Adjusting pressure to reach a chosen mean nearest-neighbour distance in LiAl (Fd-3m)

At which pressure does the mean nearest-neighbour distance of LiAl (Fd-3m) come to 2.670 Å, within 0.005 Å? Calculations with PET-OMat-S, run in UPET 0.3.1, are used to settle this. Runs are possible only at the following settings: 0, 2.5, 5 and 7.5 GPa.

The search begins at 0 GPa, where the calculation gives 2.745 Å.

The value obtained so far is too high. Because pressure usually brings the atoms closer together, the search moves to 2.5 GPa, which gives 2.703 Å.

From the last two points, a linear estimate places the target at roughly 4.5 GPa. The run at 5 GPa, the closest setting on offer, returns 2.668 Å.

This meets the target within the allowed tolerance, and the search ends with three runs in total.

Taken together, the runs described in this section are summarised below in the order in which they were made.

```
pressure (GPa)  mean nearest-neighbour distance (Å)
0                                             2.745
2.5                                           2.703
5                                             2.668
```